# Finding the pressure that gives NbNiSi (half-Heusler) the wanted mean nearest-neighbour distance

We seek the pressure at which NbNiSi (half-Heusler) attains a mean nearest-neighbour distance of 2.4206 Å to within 0.0010 Å, determining it through PET-OMAD-S calculations in UPET. Calculations are available only at 0, 1.5, 3, 4.5 and 6 GPa, so the answer has to be drawn from these settings.

Starting at 3 GPa, one obtains 2.4175 Å. The result so far was too low, and since pressure usually brings the atoms closer together, the next run used 1.5 GPa, which gave 2.4240 Å. Although the neighbouring settings 1.5 GPa and 3 GPa bracket the target of 2.4206 Å, neither result lies within the tolerance, so no setting meets the requirement. Of the two, 3 GPa comes closest with 2.4175 Å, and linear interpolation places the target at about 2.3 GPa.